Objective: a volume per atom of 11.22 Å³ ± 0.01 Å³ for HfTaN2 (Amm2), reached by adjusting the strain along [001] under uniaxial stress. Method: PET-OMat-S, run in UPET. Runs can only be made at the following settings: 0, +1, +2 and +3 %.

Starting at 0 %, the result is 11.17 Å³. The result so far is too low, and stretching a crystal usually gives it more volume. On that basis the search continues with +2 %, which returns 11.28 Å³. A straight line through the two latest points meets the target near +0.9 %, so +1 % is chosen. Result: 11.22 Å³. The search ends here, since the result is close enough to the target. Total: three runs.